We look for the crystal among 12 crystals of space group P31m whose mean nearest-neighbour distance is 2.394 Å, within 0.030 Å, and calculate the mean nearest-neighbour distance of one candidate at a time with GFN1-xTB in tblite. We already know the mean atomic mass of every candidate and list it below.

```
candidate   mean atomic mass (u)
Si3Ge2PbC6                    42
SiGe2Sn                       73
Si5GeC6                       24
B6As5N                        38
Si5SnC6                       28
TaSi5C6                       33
SiGe6Sn5                      88
AlGa2In3P6                    58
B6PN5                         14
GeSiC2                        31
Si5PbC6                       35
Al3GaIn2P6                    47
```

Among crystals of space group P31m, a higher mean atomic mass mostly goes with a larger mean nearest-neighbour distance, as earlier results show. The search uses this to pick candidates.

The search starts with Si5PbC6, whose mean nearest-neighbour distance comes out at 1.951 Å. The value lies below the target, and AlGa2In3P6, with a higher mean atomic mass of 58 u, comes next. The calculation yields 2.435 Å. Since the value is too high, the search moves to Al3GaIn2P6, whose mean atomic mass is lower at 47 u. Its result is 2.427 Å. That is too high, so the next candidate has a lower mean atomic mass: Si3Ge2PbC6, at 42 u. It gives 1.958 Å. The search finds no crystal that meets the target. Its rule and the data collected so far limit the mean atomic mass of the wanted crystal to the range from 42 u to 47 u, but the list of untried candidates contains none in that range. Al3GaIn2P6 gives the nearest value, 2.427 Å.